We want the biaxial strain in the (100) plane at which the density of Si2GeO6 (C222) reaches 2.719 g/cm³, within 0.005 g/cm³, and we find it with SevenNet-l3i5 calculations in SevenNet. The settings we can actually compute are -1.2, 0, +1.2 and +2.4 %, and that is the full list.

We start at 0 % and get 2.788 g/cm³.

Right now we are too high. Here the physics helps: stretching a crystal usually lowers its density. That points us to +2.4 %, which gives 2.721 g/cm³.

This one lands close enough to 2.719 g/cm³, inside the tolerance, and the search ends.